**Screening of films with (10-10) faces for a target electron affinity**

Which of 11 films with (10-10) faces has an electron affinity of 4.062 eV, within 0.050 eV? The electron affinity is calculated with PBE in Quantum ESPRESSO 7.5, one candidate at a time.

The band gap of each candidate is known from earlier calculations and is listed in the following table.

| candidate | crystal structure | film | band gap (eV) |
|---|---|---|---|
| TiSiC2(10-10) | P6_3mc | 11.2 Å | 0.5 |
| InP(10-10) | wurtzite | 3.6 Å | 1.7 |
| AlGa5N6(10-10) | P31m | 4.8 Å | 1.3 |
| Al5GaN6(10-10) | P31m | 14.1 Å | 2.9 |
| Sc2GaN3(10-10) | P-3m1 | 10.9 Å | 1.1 |
| GaInBiI(10-10) | P6_3mc | 13.2 Å | 0.3 |
| NaNbS2(10-10) | P6_3/mmc | 5.9 Å | 0.2 |
| BP(10-10) | wurtzite | 11.1 Å | 0.6 |
| GaP(10-10) | wurtzite | 13.5 Å | 1.4 |
| ZnSe(10-10) | – | 10 Å, Se at the surface | 1.6 |
| Zn3Si2GeN6(10-10) | P31m | 9.4 Å | 0.7 |

The choice is guided by earlier results for films with (10-10) faces, in which the electron affinity is mostly smaller where the band gap is larger.

1. The first candidate is GaP(10-10), and its electron affinity comes out as 3.849 eV.
2. As the value lies below the target, Sc2GaN3(10-10) is selected, having a smaller band gap of 1.1 eV. It gives 3.257 eV.
3. The result for Sc2GaN3(10-10) moved away from the target, contrary to the rule of thumb, so the band gap is evidently not the only factor. The search is continued. Since the result is too low, a smaller band gap is required. The candidate NaNbS2(10-10) (0.2 eV) gives 4.035 eV.

The crystal sought is NaNbS2(10-10), with a value of 4.035 eV.